**The mean nearest-neighbour distance as a criterion for choosing among crystals of three elements**

We seek, among 12 crystals of three elements, a crystal whose mean nearest-neighbour distance is 1.94 Å, to within 0.05 Å. Candidates are calculated one after another with PBEsol in VASP 6.6.1. For each candidate, the mean atomic mass is known in advance, as listed below.

```
candidate  structure  mean atomic mass (u)
Mg5SeS4        I-4m2                  32.9
Ti4Ag3Ir      P4/mmm                  88.4
LiAlO2          P3m1                  16.5
SnTe2O6       P2_1/c                  52.2
CdAg2Sn        F-43m                 111.7
TlCuSe2        P-4m2                 106.5
Cd3Pt3Sn2         Pm                 145.0
ZrSi2O6         C222                  27.0
LuPd2Sb      Heusler                 127.4
TiTaN2         P-3m1                  64.2
B2SbP3          Cmcm                  39.4
AgAu3Pb4         R3m                 190.9
```

In earlier results for crystals of three elements, the mean atomic mass and the mean nearest-neighbour distance mostly rise together, so a higher mean atomic mass points to a larger mean nearest-neighbour distance. This rule informs the choice. The first candidate is Ti4Ag3Ir. Its mean nearest-neighbour distance comes out as 2.71 Å. This is too high, so a crystal with a lower mean atomic mass comes next. It is LiAlO2, with a mean atomic mass of 16.5 u, and it gives 1.77 Å. The straight line through the previous two results points to a mean atomic mass of about 29.5 u. The nearest candidate left is ZrSi2O6, whose mean atomic mass is 27.0 u. The result is 1.66 Å. Against the rule of thumb, ZrSi2O6 lies further from the target than before. The mean atomic mass is therefore not the only influence. The search goes on. The next candidate, TiTaN2, has a higher mean atomic mass of 64.2 u, since the last result was too low. It gives 2.16 Å. Through the two latest results we draw a straight line, which meets the target near a mean atomic mass of 47.8 u. We take SnTe2O6, with 52.2 u, and obtain 1.92 Å. The result falls within the tolerance around the target. This crystal is therefore the one looked for, found after five runs.